Search over biaxial strain in the (0001) plane for a given mean nearest-neighbour distance of AlGaIn2O6 (P-6m2)

Which biaxial strain in the (0001) plane brings the mean nearest-neighbour distance of AlGaIn2O6 (P-6m2) to 1.959 Å, within 0.001 Å? Calculations with PBEsol, done in VASP, settle this. The available settings are -2.25, -1.5, -0.75 and 0 %. No other setting can be run.

The search starts at −0.75 %. The result is 1.962 Å.

The value so far is too high. Since stretching a crystal usually moves its atoms apart, the next setting is −2.25 %. It gives 1.954 Å.

A linear estimate from the last two runs gives about −1.31 %. The run is made at −1.5 %, the nearest setting. Result: 1.958 Å.

This lies within the tolerance. The search is complete after three runs.